The question for Si (P6_3/mmc) is which biaxial strain in the (10-10) plane puts its minimum optical phonon frequency at 85.6 cm⁻¹, allowing 0.6 cm⁻¹ either way. We find out with PET-OMAD-S calculations in UPET. The settings available for the runs were -1, -0.5, 0, +0.5 and +1 %, and no others.

The search begins at 0 %, with a result of 84.0 cm⁻¹. That is too low, and one run does not tell us which way to go, so a second run follows at -0.5 %. It gives 81.2 cm⁻¹. Going by a straight line through the last two runs, the target lies at about +0.29 %. So the next run is at +0.5 %, the nearest possible setting, which gives 86.0 cm⁻¹. The result is within the tolerance, so the search is complete after three runs in total.

To keep track of them, the runs are listed here in the same order in which they were done.

| strain (%) | min. optical phonon at Γ (cm⁻¹) |
|---|---|
| 0 | 84.0 |
| -0.5 | 81.2 |
| 0.5 | 86.0 |